Search over share of Nb replaced by W for TaNbC2 (P-6m2): the volume per atom should come to 10.99 Å³ within 0.03 Å³. Calculations: LDA, VASP 6.6.1. Runs are limited to 0, 33.3, 66.7 and 100 %.

Starting at 100 %, the result is 10.65 Å³.

The first run used a setting at one end of the available range, and its value came out too low. Only settings on one side remain, so the next run uses 66.7 %. It gives 10.82 Å³.

Drawing a straight line through the last two results gives about 33 %. 33.3 % is the nearest setting and yields 11.00 Å³.

This is within the tolerance, so the search ends.